**Strain along [1-100] under uniaxial stress as a means of fixing the band gap of SiC (R3m)**

The question is at which strain along [1-100] under uniaxial stress the band gap of SiC (R3m) comes to 2.33 eV to within 0.01 eV. It is answered by calculations with GFN1-xTB in tblite 0.8.0. Before these calculations, all structures were relaxed with PBEsol. The protocol allows calculations at 0, +1.2, +2.4 and +3.6 % and at no intermediate or further settings.

An initial run at +2.4 % returns 2.26 eV.

Below target, direction unknown. Second run at +1.2 %: 2.30 eV.

Drawing a straight line through the two latest results puts the target near +0.3 %, so the next run is at 0 %. It gives 2.34 eV.

This is within the tolerance, and the search ends.